### Which biaxial strain in the (11-20) plane gives Zn2CdS3 (P3m1) the minimum direct gap we want?

We want to know at which biaxial strain in the (11-20) plane the minimum direct gap of Zn2CdS3 (P3m1) comes to 2.645 eV, allowing 0.020 eV either way. GLLB-SC calculations in GPAW 26.7.0 will tell us. The crystal structures had been relaxed with PBEsol before these calculations. The available runs cover 0, +0.8, +1.6 and +2.4 %, and no other settings.

We start at 0 % and get 2.853 eV.

Our first run sat at the end of the range of settings, and its value came out too high. Only settings on one side remain, so we try +0.8 % next, which gives 2.748 eV.

A straight line through the last two runs reaches the target at about +1.58 %. The nearest available setting is +1.6 %, which gives 2.636 eV.

That meets the target of 2.645 eV within the tolerance, and the search ends.

The table gives the complete set of runs described above, from first to last.

```
strain (%),minimum direct gap (eV)
0,2.853
0.8,2.748
1.6,2.636
```